This part of the data set asks at which share of O replaced by S the mean nearest-neighbour distance of ZnO (zinc blende) reaches 2.368 Å, within 0.020 Å. The answer comes from calculations with SevenNet-0 in SevenNet. The data set contains runs for 0, 25, 50, 75 and 100 %, and for no other settings.

The first setting tried is 50 %, and the result is 2.122 Å. The value is below the target, and a single run does not show the direction to take. A second run at 25 % gives 2.068 Å. That moved away from the target. The search therefore turns to 75 %, on the other side, which gives 2.177 Å. The last step went the right way but not far enough, so the next run is at 100 %, further on. It gives 2.360 Å. The result is within the tolerance, so the search stops here.